## Finding the pressure that gives TaNbO5 (C2/m) a target volume per atom

This search asks at which pressure the volume per atom of TaNbO5 (C2/m) reaches 13.39 Å³, within 0.02 Å³. PBEsol calculations in the unnamed code answer it. Runs exist only at the following settings: 0, 1.5, 3 and 6 GPa.

The search begins at 0 GPa, which gives 13.76 Å³.

The value so far is too high. Since pressure lowers the volume per atom, the search moves to 3 GPa, which gives 13.58 Å³.

The last two runs, joined by a straight line, point to about 6.2 GPa. The closest available setting, 6 GPa, gives 13.38 Å³.

This lies within the tolerance, so the search stops.

Here, in chronological order, are all the runs covered above.

```
pressure (GPa),volume per atom (Å³)
0,13.76
3,13.58
6,13.38
```